This section determines, by PBEsol calculations in VASP 6.6.1, the biaxial strain in the (001) plane that brings the volume per atom of CeO2 (fluorite) to 12.84 Å³ within 0.03 Å³. Only the settings -1.5, -0.75, 0, +0.75 and +1.5 % can be computed.

The search begins at 0 %, where the value obtained is 13.11 Å³.

The setting -1.5 % is chosen next, since the value so far is too high and stretching a crystal usually gives it more volume. The calculation at -1.5 % gives 12.84 Å³.

The deviation from 12.84 Å³ is within the tolerance. The search is complete after two runs.